**Adjustment of the lattice parameter b of SiGe (C2/c) by variation of the pressure**

It is to be determined at which pressure a lattice parameter b of 7.821 Å ± 0.003 Å is obtained for SiGe (C2/c). PBEsol calculations are run in GPAW for this. Only the settings 0, 0.5, 1, 1.5 and 2 GPa can be used for the runs.

The first run is made at 0 GPa, and 7.858 Å is obtained. It is known that pressure usually shortens the lattice parameters. With the current value too high, the search was therefore moved to 0.5 GPa, which gave 7.842 Å. About 1.16 GPa is obtained as a linear estimate from the last two runs. 1 GPa is the nearest setting available, and 7.827 Å is found there. The value moved toward the target without reaching it. Going further, to 2 GPa, gives 7.797 Å. The results at 1 GPa and 2 GPa lie on either side of the target. A run at 1.5 GPa, in between, gives 7.812 Å. A setting that meets the tolerance was not found. The results at 1 GPa and 1.5 GPa, which are neighbours among the available settings, lie on either side of 7.821 Å, and the one at 1 GPa is closest, with 7.827 Å. By linear interpolation, 7.821 Å would be reached at about 1.20 GPa.